The aim is to find, among 10 crystals of space group Cm, a crystal whose band gap is 0.65 eV within 0.10 eV. Each candidate is calculated in turn with optB88-vdW in VASP. Before these calculations, all structures had been relaxed with PBE.

The known mean atomic masses of the candidates are listed below.

| candidate | mean atomic mass (u) |
|---|---|
| Y2TaPO8 | 43.14 |
| KScCd2F8 | 38.40 |
| WMoN2 | 76.95 |
| Y2TaSbO8 | 50.71 |
| SiGe | 50.36 |
| Zn2TeSe | 84.33 |
| Sr2Sn2As3Cl3 | 74.38 |
| NaSiGeN3 | 27.62 |
| W3Si5Ge | 84.95 |
| Zr4HfTiN6 | 56.27 |

Earlier results for crystals of space group Cm link mean atomic mass and band gap: where the mean atomic mass is higher, the band gap is mostly smaller. This rule guides the search.

The first calculation, for Y2TaSbO8, gives 3.20 eV. That is too high, so a crystal with a higher mean atomic mass comes next: Zn2TeSe, with 84.33 u. It gives 0.74 eV. This crystal meets the target within the tolerance, which ends the search.